Which pressure gives Ga (Cmce) a volume per atom of 15.82 Å³, within 0.20 Å³? Each run is a PBEsol calculation in GPAW. Calculations can be done at 0, 5, 10 and 20 GPa only.

Starting at 0 GPa, the result is 19.40 Å³.

Current value: too high. It is known that pressure lowers the volume per atom. This points to 10 GPa as the next setting, and it gives 17.19 Å³.

Drawing a straight line through the last two results gives about 16.2 GPa. 20 GPa is the nearest setting and yields 15.90 Å³.

That is near enough to 15.82 Å³, so the search ends after three runs.